### Setting the density of Sr3Hf2O7 (I4/mmm) by pressure

At what pressure does the density of Sr3Hf2O7 (I4/mmm) reach 7.142 g/cm³, within 0.010 g/cm³? Calculations with PBEsol in VASP answer this. Only 0, 1.5, 3, 4.5 and 6 GPa are open to calculation.

A first calculation at 0 GPa gives 7.005 g/cm³.

So far the result is too low. We know that pressure raises the density. That points to 1.5 GPa, which gives 7.076 g/cm³.

A straight line through the last two runs reaches the target near 2.9 GPa. The nearest available setting is 3 GPa, which gives 7.144 g/cm³.

The target is 7.142 g/cm³, and this result lies within the tolerance. We stop here.